**Finding the biaxial strain in the (010) plane that gives Ti2NiPtSi2 (Pmn2_1) the wanted volume per atom**

I want to find the biaxial strain in the (010) plane at which Ti2NiPtSi2 (Pmn2_1) has a volume per atom of 14.301 Å³, to within 0.020 Å³. The runs use SevenNet-l3i5 in SevenNet. Runs are possible only at the following settings: -1.5, -0.75, 0, +0.75 and +1.5 %.

Starting at 0 %, the calculation gives 14.197 Å³.

The value so far is too low. Since stretching a crystal usually gives it more volume, the next run moves to +0.75 %, which gives 14.291 Å³. That is close enough to the target of 14.301 Å³, and the search stops after two runs.